Target: a volume per atom of 15.88 Å³ for HfTi2NbSi4 (Pmmm), within 0.04 Å³. To get there, the biaxial strain in the (001) plane is changed and each run is calculated in the unnamed plane-wave code with PBE. Calculations are limited to -2.4, -1.2, 0, +1.2 and +2.4 %.

At 0 % the result is 15.76 Å³.

Stretching a crystal usually gives it more volume. With the value too low, that points to +2.4 % as the next setting. Result: 16.15 Å³.

On a linear estimate the target lies at about +0.7 %. The closest setting that can be run is +1.2 %: 15.96 Å³.

Between 0 % and +1.2 % the result passes 15.88 Å³, yet both miss the tolerance. There is no setting in between. Best available: +1.2 %, giving 15.96 Å³. By a straight line between the two, the target would be reached at roughly +0.7 %.